We are looking for a crystal among 15 crystals of three elements whose formation energy is -0.400 eV/atom, to within 0.100 eV/atom. Each candidate is calculated with PBE+U in VASP, one after the other. The mean atomic mass is already known for each candidate and is listed in the table below.

```
candidate	structure	mean atomic mass (u)
EuAu5Si3	Cmcm	135.67
EuAl8Cu4	I4/mmm	47.85
MnHg2O3	Pmmn	84.02
Mn5InO7	P6_3/mmc	38.58
Gd2Ni4Si5	Cmcm	62.70
Na2MnF6	P-3m1	23.88
CoNi2F6	P4_2/mnm	32.26
GdNi2Ge	P6_3/mmc	86.82
Li2V3O7	Fmmm	23.22
Eu3In7Ni2	Cmmm	114.75
V3CuO7	R-3	29.85
EuOs4P12	Im-3	75.56
VRhO3	R3c	40.37
Mg4Mn6O13	I-43m	27.60
KMnF3	Imma	30.21
```

Within crystals of three elements, earlier results link a higher mean atomic mass to a higher formation energy in most cases. This relation shapes the choice of candidates.

1. The first candidate is EuOs4P12, and its formation energy comes out as -0.558 eV/atom.
2. The target lies higher, so we went to a crystal with a higher mean atomic mass: MnHg2O3, at 84.02 u, which gives -1.019 eV/atom.
3. Here the rule of thumb fails. MnHg2O3 moves away from the target, so more than the mean atomic mass matters. Since the value is too low, we picked Eu3In7Ni2, which has a higher mean atomic mass of 114.75 u. The result is -0.341 eV/atom.

That matches the target of -0.400 eV/atom within the tolerance, and the search ends after three runs.